**A crystal with a given shear modulus among crystals of space group Pmm2 that contain selenium**

Which of 11 crystals of space group Pmm2 that contain selenium has a shear modulus of 27.13 GPa, within 0.50 GPa? The shear modulus is calculated with LDA in CP2K 2026.2, one candidate at a time. Earlier calculations give the volume per atom of each candidate:

| candidate | volume per atom (Å³) |
|---|---|
| CdHgSeS | 26.162 |
| InCuSeS | 21.916 |
| Hg4TeSe3 | 29.514 |
| GeSnTeSe | 26.898 |
| Zn4Te3Se | 25.890 |
| Cd4Te2SeS | 29.559 |
| Cd4TeSe3 | 28.945 |
| ZnHgTeSe | 27.575 |
| Mg2Cd2Te2SeS | 28.912 |
| Cd4Te3Se | 31.958 |
| Zn4TeSe3 | 23.127 |

For crystals of space group Pmm2 that contain selenium, earlier results link volume per atom and shear modulus: where the volume per atom is larger, the shear modulus is mostly lower. This trend guides the choice.

First comes Cd4Te2SeS, whose shear modulus is 15.77 GPa. This is too low, so the next candidate has a smaller volume per atom: Zn4TeSe3, at 23.127 Å³. It gives 29.80 GPa. The result is too high. With a larger volume per atom of 25.890 Å³, Zn4Te3Se is next and gives 27.37 GPa. This is the crystal sought. It was found after three runs.